We look among 10 crystals of space group R3m that contain selenium for a maximum zone-centre phonon frequency without LO shift of 180 cm⁻¹, within 6 cm⁻¹. The maximum zone-centre phonon frequency without LO shift is computed for a single candidate at a time, using PET-OMAD-S in UPET. Earlier calculations give the mean nearest-neighbour distance of each candidate. The table lists them.

| candidate | mean nearest-neighbour distance (Å) |
|---|---|
| MgHgSe2 | 2.60 |
| HgSnTeSe | 2.94 |
| GePbTeSe | 2.92 |
| MgZnSe2 | 2.47 |
| Cd2Hg2Te3Se | 2.75 |
| HgCdSe2 | 2.64 |
| Cu4TeSeS2 | 2.27 |
| MgCdSe2 | 2.59 |
| Mg5Te3Se2 | 2.66 |
| Pb4Te2SeS | 2.92 |

Earlier results for crystals of space group R3m that contain selenium show a pattern. Those with a larger mean nearest-neighbour distance mostly have a lower maximum zone-centre phonon frequency without LO shift. This guides the choice of the next candidate. We start with Mg5Te3Se2. The result is 307 cm⁻¹. To bring the value down, we need a larger mean nearest-neighbour distance. HgSnTeSe has 2.94 Å and gives 127 cm⁻¹. That is too low. So the next crystal should have a smaller mean nearest-neighbour distance. We pick Cd2Hg2Te3Se, with 2.75 Å. It gives 178 cm⁻¹. That is close enough to 180 cm⁻¹. The search among the crystals ends here.